Calculations (PET-MAD-S 1.6, UPET) are used to find at which strain along [001] under uniaxial stress the volume per atom of NiCuPd2Sn4 (C2/m) equals 19.023 Å³, to within 0.010 Å³. Only the settings -2.4, -1.2, 0, +1.2 and +2.4 % are available for calculation.

At 0 %, 18.929 Å³ is obtained.

The value so far is too low. Since stretching a crystal usually gives it more volume, the next setting was taken on the side this indicates: +2.4 %, which gave 19.018 Å³. This is within the tolerance, and the search ends.